Target: an in-plane stress of 5.4 GPa for Ti3Nb3Al2C4 (P-3m1), within 1.0 GPa. The setting to vary is the biaxial strain in the (10-10) plane. All runs use PBE in GPAW. Settings are fixed in advance. They are -3, -1.5, +1.5 and +3 %, and runs are possible at these only.

At −3 %, the first calculation gives −13.2 GPa. The value so far is too low. It is known that more stretching needs more tensile stress. The next setting is therefore +1.5 %. It gives 5.5 GPa. The result meets the target of 5.4 GPa within the tolerance. The search stops after two runs.